Calculations with PBEsol in VASP 6.6.1 were used to establish at which share of V replaced by Ta the lattice parameter a of V (bcc) comes to 3.2480 Å, with a tolerance of 0.0100 Å. No settings other than 0, 25, 50, 75 and 100 % are accessible in the calculations.

The first run, at 100 %, gave 3.2823 Å. The first run was made at the extreme end of the available settings, and its result was too high. Only settings on one side therefore remain, and 75 % was taken next. It gave 3.2131 Å. Neither 75 % nor 100 % gives a result within the tolerance of the target, although 3.2480 Å lies between the two. No further settings are available between them. The best result is 3.2823 Å, obtained with 100 %, and the target corresponds to about 88 % on a straight line between the two results.